Search for the biaxial strain in the (0001) plane that gives CaHgSO (P6_3mc) a target density

The question is at which biaxial strain in the (0001) plane the density of CaHgSO (P6_3mc) reaches 6.040 g/cm³, within 0.010 g/cm³. Calculations with r2SCAN in VASP answer it. The set of accessible settings is limited to -1.6, -0.8, 0, +0.8 and +1.6 %.

The search starts at +0.8 %. The result is 5.940 g/cm³. The current value is too low. It is known that stretching a crystal usually lowers its density. The next setting is chosen on that basis. The run uses 0 %. It gives 5.990 g/cm³. Drawing a straight line through the last two runs puts the target at about -0.80 %. The run is made at -0.8 %, as close as possible. It gives 6.043 g/cm³. This value is within the tolerance around the target of 6.040 g/cm³. The search is complete after three runs.